Finding the share of S replaced by Se that gives ZrHf2TeS5 (single layer) a chosen lattice parameter b

This section finds the share of S replaced by Se at which the lattice parameter b of ZrHf2TeS5 (single layer) comes to 19.802 Å, within 0.030 Å, using calculations with PBE in CP2K. Calculations are available only at 0, 40, 60, 80 and 100 %.

The first run, at 80 %, gives 19.715 Å. That is too low. To find out which way the value moves, a second run is made at 40 %, and it gives 19.457 Å. On a straight line through the last two runs, the target falls at roughly 93 %. The next run is therefore at 100 %, which gives 19.819 Å. The result is within the tolerance, and with that the search is complete after three runs.